This search goes through 13 zinc vacancies to find a defect formation energy of 5.89 eV within 0.20 eV. The calculations use r2SCAN in VASP 6.6.1, one candidate at a time.

Previous calculations give the outward shift of the neighbours of all candidates. They are shown in the following table.

```
candidate,crystal structure,defect,mean outward shift of neighbours (Å)
Zn2SnO4,spinel,"Zn vacancy, cell of 27 atoms",0.2
ZnTe,zinc blende,"Zn vacancy, cell of 31 atoms",-0.2
Mg2ZnO3,P-3m1,"Zn vacancy, cell of 23 atoms",0.1
ZnS,P6_3mc,"Zn vacancy (site 2 of 3), cell of 35 atoms",0.0
CaZn2P2,P-3m1,"Zn vacancy, cell of 29 atoms",0.0
Zn4TeSe3,P-43m,"Zn vacancy, cell of 31 atoms",-0.1
K4ZnAsP,R3m,"Zn vacancy, cell of 27 atoms",-1.0
MgZnO2,R3m,"Zn vacancy, cell of 27 atoms",0.2
Zn2TeS,R3m,"Zn vacancy (next to 3 S and 1 Te), cell of 27 atoms",0.1
ZnSnO3,R32,"Zn vacancy, cell of 39 atoms",0.1
ScZnInO4,R3m,"Zn vacancy, cell of 27 atoms",0.3
Zn4GeSnO8,F-43m,"Zn vacancy, cell of 27 atoms",0.1
Mg4ZnO5,R-3m,"Zn vacancy, cell of 39 atoms",0.1
```

Among zinc vacancies, a larger outward shift of the neighbours mostly goes with a higher defect formation energy. This is known from earlier results. We use it to choose the next candidate.

The search starts with the Zn vacancy in ZnS, which gives 4.63 eV. This result is too low, so the next candidate should have a larger outward shift of the neighbours. It is the Zn vacancy in MgZnO2, with an outward shift of the neighbours of 0.2 Å, and gives 6.42 eV. The value lies above the target. The next choice is the Zn vacancy in Mg2ZnO3, with a smaller outward shift of the neighbours of 0.1 Å. It gives 5.98 eV. This value is within the tolerance. The search ends with this crystal, after three runs.